We're searching for the biaxial strain in the (001) plane that gives Zn3SeS2 (I-4m2) a volume per atom of 20.48 Å³, plus or minus 0.01 Å³, by running r2SCAN in VASP 6.6.1 at several settings. The set of possible runs is limited to -1.5, -1, -0.5 and 0 %.

At -1 %, the first calculation comes out at 20.39 Å³.
The current value is too low. It is known that stretching a crystal usually gives it more volume. Following that, the next setting is -0.5 %, with a result of 20.48 Å³.
So the result falls within the tolerance, and the search is finished after two runs.